# Finding the share of Sn replaced by Hf that gives SnO2 (Pbcn) the wanted lattice parameter c

Using MACE-MPA-0 in MACE, I vary the share of Sn replaced by Hf until the lattice parameter c of SnO2 (Pbcn) is 5.2521 Å to within 0.0007 Å. My runs have to be done at one of 0, 25, 50, 75 and 100 %.

First setting tried: 100 %. Result: 5.2504 Å.

My starting point was already at the end of the range, and the result there was too low. That leaves only one direction to go, so the next run was 75 %, which gave 5.2522 Å. This is within tolerance, so the search ends after two runs.